# NbRuW2O8 (Cmmm): matching a target lattice parameter c by adjusting the pressure

For NbRuW2O8 (Cmmm), we look for the pressure at which the lattice parameter c comes to 5.6577 Å within 0.0050 Å. All runs use PBE and are done in SIESTA. Runs can be done at 0, 3, 6, 9 and 12 GPa, but not at any setting in between or beyond.

The search begins at 0 GPa, with a result of 5.6819 Å. The current result is too high. Given that pressure usually shortens the lattice parameters, the setting 3 GPa is the sensible next step, and it yields 5.6551 Å. That meets the target of 5.6577 Å. The search is complete after two runs.